Using SevenNet 0.13.0 with SevenNet-0, 9 crystals of space group P-4m2 are screened one at a time for an elastic constant C11 of 74 GPa, within 9 GPa.

For each candidate, the volume per atom is already known from earlier calculations:

\begin{tabular}{lr}
\hline
candidate & volume per atom (Å³) \\
\hline
TiNbO4 & 10.434 \\
TiAl2Co2Ni & 15.144 \\
Mg2SeS & 25.019 \\
HfTaO4 & 11.057 \\
MgCdTe2 & 35.380 \\
ZrNbO4 & 11.407 \\
Cu2PF & 13.340 \\
Rb3K3Ag2O2 & 33.222 \\
HfNbO4 & 11.243 \\
\hline
\end{tabular}

As earlier results for crystals of space group P-4m2 show, a larger volume per atom usually means a lower elastic constant C11. Candidates are chosen with this in mind.

1. The first candidate is HfTaO4, and its elastic constant C11 comes out as 292 GPa.
2. Too high. Moving to a larger volume per atom, the next candidate is Rb3K3Ag2O2 (33.222 Å³), which gives 36 GPa.
3. The value is below target. A smaller volume per atom should help, so Mg2SeS (volume per atom 25.019 Å³) was run next and gives 79 GPa.

This is the crystal the search was looking for, so it ends here.